For SiGe (wurtzite), I searched for the share of Si replaced by Sn that brings the lattice parameter c to 6.6937 Å ± 0.0300 Å. All runs used PET-OMat-S in UPET. The available settings are limited to 0, 33.3, 50, 83.3 and 100 %, and I have no runs at any other value.

At 0 %, the first result was 6.5020 Å.

I started at the end of the available range and got a value that was too low. That leaves only the settings on one side, and I continued with 33.3 %, which gave 6.7136 Å.

The result lies within the tolerance of the target, so no further runs are needed.

The exact target of 6.6937 Å corresponds to roughly 30.2 %, interpolated between the runs.